The question was which of 12 antimony-doped crystals had a maximum gap near the Fermi level of 1.071 eV, within 0.040 eV. We calculated the maximum gap near the Fermi level one candidate at a time, with PBE in VASP 6.6.1.

The table shows the distance to the site's neighbours of the candidates, as found in earlier calculations.

| candidate | crystal structure | defect | mean distance to neighbours (Å) |
|---|---|---|---|
| Sr2TiSnO6 | I4/m | Sb-doped, cell of 40 atoms | 2.098 |
| TlAgSe | Pnma | Sb-doped, cell of 24 atoms | 2.780 |
| Si | diamond | Sb-doped, cell of 32 atoms | 2.589 |
| AlAs | zinc blende | Sb-doped, cell of 54 atoms | 2.622 |
| SnS2 | Fd-3m | Sb-doped, cell of 24 atoms | 2.662 |
| LaTi2TaO8 | I-4m2 | Sb-doped, cell of 36 atoms | 1.985 |
| CdSnPb4Te6 | P-3m1 | Sb-doped, cell of 36 atoms | 3.155 |
| MgZnCdO3 | Imm2 | Sb-doped, cell of 30 atoms | 2.160 |
| Zn6TeS5 | P3m1 | Sb-doped, cell of 36 atoms | 2.797 |
| HfSnS4 | Imma | Sb-doped, cell of 24 atoms | 2.495 |
| ZnSiN2 | P3m1 | Sb-doped, +1.2% biaxial strain in the (0001) plane, cell of 36 atoms | 1.975 |
| As2Se3 | – | Sb-doped, sheet, cell of 30 atoms | 2.755 |

The choice followed earlier results for antimony-doped crystals. In these, the maximum gap near the Fermi level was mostly smaller where the distance to the site's neighbours was larger. We started with Sb-doped Zn6TeS5. It gave 0.294 eV. This was too low. We picked Sb-doped MgZnCdO3, with a smaller distance to the site's neighbours of 2.160 Å. The result was 1.089 eV. That result lay within the tolerance. This was the crystal looked for, found after two runs.